# Tuning Na3LiZn2S4 (Imm2) to a target density by way of the pressure

For Na3LiZn2S4 (Imm2), the pressure is varied until the density is 3.55 g/cm³ within 0.08 g/cm³. Each run is a SevenNet-0 calculation in SevenNet. Calculations are available at 0, 5, 10 and 20 GPa and at no other settings.

First run at 0 GPa gives 2.76 g/cm³. Next run: 10 GPa, chosen because the value is too low and pressure raises the density. It gives 3.37 g/cm³. Right direction, but too short a step. Going further, to 20 GPa, gives 3.75 g/cm³. Search ends without a match. 3.55 g/cm³ lies between the results of the neighbours 10 GPa and 20 GPa, yet both miss the tolerance. 10 GPa comes closest at 3.37 g/cm³, and linear interpolation puts the target near 14.7 GPa.